Question: at which biaxial strain in the (10-10) plane does the in-plane stress of Sb (R-3m) reach -1.2 GPa, within 0.1 GPa? The answer is obtained from r2SCAN calculations in the unnamed plane-wave code. Calculations are available only at -2, -1, +1 and +2 %.

An initial calculation at -1 % gives -0.6 GPa. The result is too high. The next setting, -2 %, was taken on the side indicated by the fact that more stretching needs more tensile stress. It gave -1.1 GPa. This is within the tolerance of the target, and the search ends.